In this section, 12 crystals of space group Pmn2_1 were searched for one with a transverse speed of sound of 3.796 km/s to within 0.080 km/s. The runs were made one after another with PET-OMat-S in UPET 0.3.1.

For each candidate, the mean nearest-neighbour distance was available from previous calculations, as the table shows.

| candidate | mean nearest-neighbour distance (Å) |
|---|---|
| FeMoAs2 | 2.453 |
| In2SeS | 2.587 |
| RuAsP | 2.352 |
| GaNi2Sb | 2.456 |
| GaAlAs2 | 2.482 |
| NiRuSi2 | 2.358 |
| NiPdB2 | 1.974 |
| Cu2PdSn | 2.708 |
| AlNiPdBi | 2.592 |
| Ti2NiPtSi2 | 2.447 |
| ZrIrSi2 | 2.566 |
| In2AsP | 2.604 |

The selection was guided by earlier results for crystals of space group Pmn2_1, in which the transverse speed of sound was mostly lower where the mean nearest-neighbour distance was larger.

1. The search began with ZrIrSi2, which gave 2.466 km/s.
2. As the value was below the target, RuAsP was calculated next, having a smaller mean nearest-neighbour distance, 2.352 Å. It gave 3.797 km/s.

This crystal matched the target, and the search was complete after two runs.